Search for the strain along [100] under uniaxial stress that gives B2SbAs (Cm) a target band gap

The search concerns B2SbAs (Cm): which strain along [100] under uniaxial stress gives a band gap of 1.22 eV, within 0.01 eV? It is carried out with G0W0@r2SCAN in VASP 6.6.1. The crystal structures had been relaxed with a different method, HSE06, before these calculations. Calculations are possible at 0, +1, +2 and +3 % and at no other setting.

First, +1 % is tried, giving 1.28 eV.

The value is too high, and the direction to go is not yet clear. A second run at +3 % gives 1.16 eV.

A straight line through the two latest results meets the target at about +2.0 %. The setting +2 % is taken as nearest and gives 1.22 eV.

The target is reached within the tolerance, and the search is stopped.